Crystals of four elements with a given electronic permittivity

Target: an electronic permittivity of 5.9 (within 0.2) among 11 crystals of four elements. Candidates are calculated one at a time with PBE using VASP 6.6.1.

For each candidate, the band gap is known from earlier calculations:

| candidate | structure | band gap (eV) |
|---|---|---|
| KLiTa2O6 | Cmmm | 2.201 |
| La3YAl4O12 | Im-3m | 3.310 |
| Zr2HfTiO8 | C222 | 2.949 |
| Zn6BeCdS8 | P-42m | 2.082 |
| Ba2LiAgF6 | Fm-3m | 2.671 |
| La2YScO6 | Pm | 3.481 |
| Li2TiMoO6 | R3 | 2.626 |
| ScAl2InN4 | R-3m | 1.495 |
| Sc3AlGa2N6 | C2/m | 1.279 |
| TiPbSO2 | P4mm | 1.090 |
| Sr2AlSbO6 | Fm-3m | 1.851 |

Among crystals of four elements, a larger band gap has mostly gone with a lower electronic permittivity in earlier results. The choice of the next candidate relies on this, within crystals of four elements only.

La2YScO6 comes first and gives 4.1. The result falls short of the target. Next is Li2TiMoO6, whose band gap is smaller at 2.626 eV, and it gives 5.8. The search stops here, since this crystal meets the target. Total: two runs.